Search among crystals that contain hafnium for a given formation energy

Target: a formation energy of -2.26 eV/atom, within 0.10 eV/atom. Candidates: 14 crystals that contain hafnium. Method: MACE-MPA-0 in MACE 0.3.16, one candidate at a time.

Earlier calculations provide the mean nearest-neighbour distance for all candidates, as listed here.

```
candidate            mean nearest-neighbour distance (Å)
HfTiPb2O6 (P4/mmm)                                2.1644
Ba2HfRuO6 (Fm-3m)                                 2.2195
HfNbO4 (P2_1)                                     2.0773
HfTi2Pb3O9 (P4/mmm)                               2.1532
Zr3HfO8 (P-42m)                                   2.0736
Hf3SiGe2O12 (P2)                                  1.7739
HfNbO4 (P4/mmm)                                   2.1893
Hf4NbC5 (I4/mmm)                                  2.2903
ZrHf3 (Pmm2)                                      3.1389
HfTa8AlC6 (P-6m2)                                 2.2932
ZrHf3Si4 (Cmc2_1)                                 2.5661
Hf2N2O (P2_1/m)                                   2.0660
HfSiO4 (P2_1/m)                                   1.7430
SrLiLaHf3O9 (P3m1)                                2.1150
```

The search relies on a rule for crystals that contain hafnium. From earlier results, those with a larger mean nearest-neighbour distance mostly show a higher formation energy.

Candidate 1 is Hf3SiGe2O12, with a result of -2.81 eV/atom. This is too low. So a crystal with a larger mean nearest-neighbour distance is next: Hf2N2O, with 2.0660 Å. It gives -2.26 eV/atom. This is the one that was looked for. The search stops after two runs.